This experiment determines, with HSE06+D3(BJ) in the unnamed code, the strain along [0001] under uniaxial stress at which W2N3 (P6_3/mmc) has a volume per atom within 0.020 Å³ of 10.908 Å³. The available settings are limited to 0, +1.2, +2.4 and +3.6 %, and each run uses one of these.

The first run is made at 0 % and gives 10.653 Å³.

The current result is too low. It is known that stretching a crystal usually gives it more volume, so the search moves to +1.2 %, where the value is 10.778 Å³.

Drawing a straight line through the two latest results puts the target near +2.4 %, so the next run is at +2.4 %. It gives 10.902 Å³.

The value is within the tolerance, which ends the search after three runs.